Finding the pressure that gives Lu2MgO4 (I4/mmm) a wanted volume per atom

For Lu2MgO4 (I4/mmm), we search for the pressure that yields a volume per atom of 10.92 Å³, allowing a deviation of 0.02 Å³. Each trial is a calculation with MACE-MPA-0+D3(BJ) in MACE 0.3.16. In answering it, we can draw only on calculations at 0, 1.5, 3, 4.5 and 6 GPa, the settings at which runs are possible.

At 0 GPa, the initial run gives a value of 11.24 Å³. The result up to this point is too high. It is known that pressure lowers the volume per atom, so the setting has to be shifted accordingly, and with 3 GPa the calculation gives 11.03 Å³. From the last two points, a straight line hits the target at about 4.6 GPa. Running at 4.5 GPa, as close as the settings allow, yields 10.93 Å³. That is within the tolerance around the target of 10.92 Å³, which brings the search to an end.